Calculations with PBE+D3(BJ) in the unnamed code search 11 crystals that contain rhenium for a Young's modulus of 105.26 GPa, within 2.00 GPa, one candidate at a time.

The table below collects the formation energy of every candidate, taken from earlier calculations.

\begin{tabular}{lrr}
\hline
candidate & structure & formation energy (eV/atom) \\
\hline
ReW2MoS8 & Pmm2 & -0.8383 \\
ReTeS & R3m & -0.0971 \\
PtReS4 & P2/m & -0.3388 \\
ReSeS & P6\_3mc & -0.2641 \\
ReMoS4 & Pm & -0.7215 \\
NbReS4 & P-6m2 & -0.8127 \\
ReMo3S8 & P-6m2 & -0.8584 \\
ReTeS & P-6m2 & -0.0653 \\
ReMoSe2S2 & P3m1 & -0.5481 \\
ReTeS & P6\_3mc & -0.1056 \\
ReSeS & R3m & -0.2648 \\
\hline
\end{tabular}

Earlier results indicate that, within crystals that contain rhenium, the Young's modulus is mostly lower where the formation energy is higher. This trend guides the selection. A calculation for PtReS4, the first candidate, yields 98.98 GPa. Too low, so we pick a crystal with a lower formation energy. The choice is ReMoSe2S2, at -0.5481 eV/atom, which gives 94.49 GPa. The result for ReMoSe2S2 runs against the rule of thumb and moves away from the target. Since the formation energy is not the whole story, the search carries on. To raise the result, the next candidate is ReMoS4, whose formation energy of -0.7215 eV/atom is lower. It gives 94.91 GPa. The value lies below the target, and ReW2MoS8, with a lower formation energy of -0.8383 eV/atom, comes next. The calculation yields 105.15 GPa. This meets the target of 105.26 GPa, so this crystal is the one sought.